The aim is to find the number of layers at which MoS2 (P6_3/mmc) has an electron affinity of 4.283 eV, within 0.009 eV. The electron affinity is calculated with SCAN in VASP. Structural relaxation was done separately, with PBE+D3(BJ), before these calculations. Calculations are available only at 1, 2, 3 and 4 layers.

The search begins at 4 layers, with a result of 4.420 eV.

Settings on only one side remain after the first run, at an extreme setting, returned a value that is too high. Running 3 layers next gives 4.380 eV.

This step was in the right direction but too short. Continuing to 1 layer gives 4.242 eV.

The target lies between the results at 1 layer and 3 layers, so the next run is at 2 layers, between the two. It gives 4.288 eV.

The result lies within the tolerance, so the search stops here.